The aim is to find the share of Pb replaced by Cd at which the lattice parameter a of PbS (rock salt) reaches 5.982 Å, within 0.030 Å. This is determined by calculations with HSE06 in the unnamed code. Calculations are available only at 0, 25, 50, 75 and 100 %.

The first run, at 75 %, gave 5.593 Å. The value falls short of the target, and with a single point the direction of change is unknown. A second calculation at 50 % gave 5.731 Å. From a straight line through the last two points, the target is expected at approximately 5 %, so the nearest available setting, 0 %, was used next, giving 5.969 Å. This lies within the tolerance, and the search was completed.